This report follows a search among 15 crystals that contain cobalt. The target is a formation energy of 0.26 eV/atom within 0.06 eV/atom, and we calculate each candidate with PBEsol in the unnamed plane-wave code.

Each candidate comes with a known mean atomic mass, listed below.

| candidate | mean atomic mass (u) |
|---|---|
| Fe4Co3Ni (Im-3m) | 57.4 |
| Co2PdSi6 (P-3m1) | 43.6 |
| CoNiPd (P3m1) | 74.7 |
| CoNiPdPt (Pm) | 104.8 |
| Co2NiSi6 (I4/mmm) | 38.3 |
| Ba4Co2Cu4SeS3O4 (Amm2) | 64.5 |
| CoCuAg4Sn2 (Pm) | 98.9 |
| Co3Mo3Si2Ge2 (Pm) | 66.6 |
| CoNi3Ag4 (R3m) | 83.3 |
| Fe3Co2Pt3 (P-4m2) | 108.8 |
| FeCoNi (P3m1) | 57.8 |
| KYCoO3 (Imm2) | 39.2 |
| CoNiRu2 (Pmmm) | 79.9 |
| Ti2Al3Co (Pmm2) | 39.3 |
| ZrHfV4Co4 (Cmmm) | 70.9 |

Earlier results for crystals that contain cobalt show that those with a higher mean atomic mass mostly have a higher formation energy, and this guides the choice.

For Fe4Co3Ni, the first candidate, we get 0.01 eV/atom.

Too low. We therefore turn to Co3Mo3Si2Ge2, whose mean atomic mass is higher at 66.6 u, and obtain -0.22 eV/atom.

For Co3Mo3Si2Ge2, the value moves the wrong way despite its mean atomic mass. So mean atomic mass is not the only factor, and the search continues. To bring the value up, we take CoNi3Ag4, a crystal with a higher mean atomic mass of 83.3 u. The result is 0.29 eV/atom.

This is the crystal in question, and the search ends after three runs.